This search looks for the share of Cd replaced by Hg at which the density of CdS (rock salt) comes to 8.8 g/cm³, within 0.2 g/cm³. Each run uses PBEsol in Quantum ESPRESSO 7.5. Only the values 0, 25, 50, 75 and 100 % can be sampled in the calculations.

The search begins at 50 %, which gives 7.8 g/cm³. Too low so far. To find the direction, a second run is made at 25 %, giving 6.9 g/cm³. A straight line through the last two runs reaches the target at about 78 %. The nearest available setting is 75 %, which gives 8.7 g/cm³. This result lies close enough to the target of 8.8 g/cm³. The search stops after three runs.